**The biaxial strain in the (0001) plane that gives ReMoSe2S2 (P-6m2) a chosen density**

This entry finds the biaxial strain in the (0001) plane at which the density of ReMoSe2S2 (P-6m2) reaches 7.826 g/cm³, within 0.020 g/cm³. Calculations with PBE+D3(BJ) in VASP 6.6.1 supply each value. Runs are possible at -1.6, -0.8, 0, +0.8 and +1.6 % only.

Starting at +1.6 %, the calculation gives 7.616 g/cm³.

So far the result is too low, and stretching a crystal usually lowers its density. The next run therefore uses +0.8 % and yields 7.683 g/cm³.

A straight line through the last two runs reaches the target at about -0.91 %. The nearest available setting is -0.8 %, and it gives 7.832 g/cm³.

This result is close enough to 7.826 g/cm³, and the search ends after three runs.